Which of 12 crystals of three elements has a minimum direct gap of 0.83 eV within 0.10 eV? Candidates are calculated one at a time with revPBE in Quantum ESPRESSO. The geometries used here come from an earlier relaxation with PBEsol.

For guidance, the already known mean atomic mass of the candidates is tabulated below.

```
candidate,mean atomic mass (u)
ZnCo2S4 (spinel),44.5
NbAgS3 (R3c),59.4
YVO4 (I4_1/amd),34.0
ZnCdO2 (Pmc2_1),52.4
Li2ZrN2 (P-3m1),26.6
Pb2TeSe (R-3m),155.2
Sc3In2N5 (I4/mmm),43.5
GeSnO4 (Pnc2),42.6
K2PtCl4 (P4/mmm),59.3
Cd5Te4Se (R3m),115.1
Mg3ZnO4 (Pm-3m),25.3
ScGaO3 (C2/m),32.5
```

Within crystals of three elements, earlier results link a higher mean atomic mass to a smaller minimum direct gap in most cases. The selection relies on this.

The search starts with Li2ZrN2, which gives 2.45 eV. Since the value exceeds the target, NbAgS3 is chosen next for its higher mean atomic mass of 59.4 u. Result: 0.49 eV. A straight line through the last two results places the target at a mean atomic mass of about 53.7 u. Of the remaining candidates, ZnCdO2 is nearest, at 52.4 u, and gives 0.19 eV. The rule of thumb fails for ZnCdO2, whose result moved away from the target. The mean atomic mass is not the sole influence. Further candidates follow. Since the value falls short of the target, ScGaO3 is chosen next for its lower mean atomic mass of 32.5 u. Result: 3.68 eV. By a linear estimate from the last two results, the target lies at a mean atomic mass near 48.8 u. ZnCo2S4, at 44.5 u, is the closest remaining candidate and gives 0.82 eV. This crystal meets the target of 0.83 eV within tolerance. The search ends after five runs.